A value of the share of Te replaced by Se is looked for at which the lattice parameter a of GeTe (R3m) lies within 0.01 Å of 4.17 Å. The calculations are done in VASP 6.6.1 with PBE. Calculations can be run only at the following settings: 0, 25, 50, 75 and 100 %.

A value of 4.05 Å is found in the first run, which is made at 75 %. The result is too low, but with only one run it is not known which way the setting should be changed. A second run is therefore made at 100 %, and 3.98 Å is obtained. By a linear estimate through the last two points, about 32 % would be needed. The run is therefore made at 25 %, the nearest available setting, and gives 4.18 Å. The difference from the target, 4.17 Å, is now within the tolerance, so the search can be ended.

A complete list of the runs, in the order in which they were made, is given below.

```
share replaced (%)  a (Å)
75                   4.05
100                  3.98
25                   4.18
```